Here we look for a crystal among 13 crystals that contain zinc with a minimum direct gap of 0.97 eV, within 0.20 eV, calculating the minimum direct gap with HSE06@PBE in GPAW candidate by candidate. The structures used here come from an earlier relaxation with PBE.

Below is the mean atomic mass of each candidate, known beforehand.

<table>
<tr><th>candidate</th><th>structure</th><th>mean atomic mass (u)</th></tr>
<tr><td>MgZnW2O8</td><td>P2</td><td>49</td></tr>
<tr><td>MgZnCl4</td><td>Cmmm</td><td>39</td></tr>
<tr><td>ZrZn4Si2GeN8</td><td>P1</td><td>37</td></tr>
<tr><td>Zn2CdHgTe4</td><td>P-42m</td><td>119</td></tr>
<tr><td>ZnIn2O4</td><td>spinel</td><td>51</td></tr>
<tr><td>MgZn2Se3</td><td>P3m1</td><td>65</td></tr>
<tr><td>Li6ZnO4</td><td>P4_2/nmc</td><td>16</td></tr>
<tr><td>ZnGa4CdO8</td><td>F-43m</td><td>42</td></tr>
<tr><td>InGaZnO4</td><td>R3m</td><td>45</td></tr>
<tr><td>HfZnP2</td><td>R3m</td><td>76</td></tr>
<tr><td>ZnAg2SiSe4</td><td>I-4</td><td>78</td></tr>
<tr><td>ZnGeO3</td><td>R3c</td><td>37</td></tr>
<tr><td>ZnTe</td><td>P6_422</td><td>96</td></tr>
</table>

Among crystals that contain zinc, a higher mean atomic mass has mostly gone with a smaller minimum direct gap in earlier results. That is a useful guide for picking the next candidate.

Starting with InGaZnO4, the calculation gives 2.86 eV. That is too high, so the next candidate has a higher mean atomic mass: ZnAg2SiSe4, with 78 u. It gives 1.72 eV. The last two results, joined by a straight line, suggest a mean atomic mass of about 100 u. Next is therefore ZnTe, at 96 u, the nearest remaining candidate, giving 0.98 eV. That matches 0.97 eV within the tolerance, so this crystal is the one sought, found after three runs.